### A target density among crystals that contain tellurium

We search 9 crystals that contain tellurium for a density of 7.385 g/cm³, with a tolerance of 0.090 g/cm³. Candidates are calculated one by one using PET-OMAD-S in UPET. Below, the candidates are listed with their known mean atomic mass.

| candidate | mean atomic mass (u) |
|---|---|
| Sn2TeS (P4/mmm) | 99 |
| Sr4TeS3 (Pm-3m) | 72 |
| PbTe (zinc blende) | 167 |
| ZnCd4HgTe6 (Pm) | 123 |
| Sn3PbTe4 (Pm-3m) | 134 |
| TlMo3Te3 (P6_3/m) | 125 |
| Sc2GeTe2Se2 (P1) | 82 |
| LaPbTe2 (P4/mmm) | 150 |
| CdSnPbTe3 (I4mm) | 137 |

For crystals that contain tellurium, earlier results link a higher mean atomic mass to a higher density in most cases. The choice of candidates follows this rule. Starting with ZnCd4HgTe6, we get 6.174 g/cm³. The value is too low. LaPbTe2, with a higher mean atomic mass of 150 u, comes next and gives 7.504 g/cm³. A straight line through the last two results puts the target at a mean atomic mass of about 148 u. Of those left, CdSnPbTe3 comes nearest (137 u), and it gives 7.447 g/cm³. The result matches the target of 7.385 g/cm³, so this is the crystal sought. The search ends after three runs.